Calculations at the PBEsol level with VASP were used to find the pressure for which the volume per atom of Sr2H2BrCl (P4mm) equals 16.4 Å³ to within 0.2 Å³. The search is limited to the values 0, 4, 8, 12 and 16 GPa, at which calculations can be performed.

A value of 15.7 Å³ resulted from the initial run at 16 GPa. The value obtained so far was too low. Since pressure lowers the volume per atom, the search moved to 8 GPa, which gave 17.2 Å³. From a straight line through the two most recent points, the target is expected at about 12.3 GPa. The run at 12 GPa, the nearest available setting, yielded 16.4 Å³. This is within the tolerance, and the search was therefore ended.

A complete list of the runs, given in the order of execution, is provided in the table below.

| pressure (GPa) | volume per atom (Å³) |
|---|---|
| 16 | 15.7 |
| 8 | 17.2 |
| 12 | 16.4 |